Question: which of 11 crystals that contain indium has an elastic constant C44 of 18.45 GPa, within 4.00 GPa? We calculate the elastic constant C44 one candidate at a time, using PET-OMat-S in UPET. Earlier calculations give the volume per atom of each candidate. The table below lists them.

\begin{tabular}{lrr}
\hline
candidate & structure & volume per atom (Å³) \\
\hline
ZnInAsSe & R3m & 26.9 \\
LiLa2ZnIn2 & P-6m2 & 26.6 \\
Y3AlInN5 & R3m & 13.1 \\
Li3In & Fm-3m & 18.2 \\
InCo2Ni & I4/mmm & 13.1 \\
GaInN2 & P4/mmm & 11.6 \\
Ga3In4As7 & R3m & 27.2 \\
Al3GaInP5 & R3m & 21.9 \\
InPd6Sn & Fm-3m & 16.5 \\
YSc3In3N7 & I4mm & 12.7 \\
In5As3P2 & R3m & 28.3 \\
\hline
\end{tabular}

Among crystals that contain indium, a larger volume per atom mostly goes with a lower elastic constant C44. This comes from earlier results. It helps us pick the next candidate. For InPd6Sn, the first candidate, we get 66.52 GPa. Too high. We move to a larger volume per atom and try Al3GaInP5 (21.9 Å³). The result is 38.79 GPa. The last two results suggest, by a straight line, a volume per atom of about 25.9 Å³. Among those left, LiLa2ZnIn2 is nearest with 26.6 Å³. It yields 19.29 GPa. The result is close enough to the target. So this crystal is the one we wanted.